The share of Sn replaced by Al at which V3Sn (Pm-3n) reaches a target lattice parameter a

We look for the share of Sn replaced by Al at which the lattice parameter a of V3Sn (Pm-3n) reaches 4.790 Å within 0.007 Å, and answer this with r2SCAN calculations in the unnamed plane-wave code. Calculations are possible at 0, 25, 50, 75 and 100 % and at no intermediate or further settings.

The search begins at 50 %, where the result is 4.861 Å.

Since the result is too high and one run does not fix the direction, a second run follows at 100 %. It gives 4.786 Å.

This is close enough to the target of 4.790 Å, which ends the search after two runs.

By interpolation, we estimate that exactly 4.790 Å lies at about 97.3 %.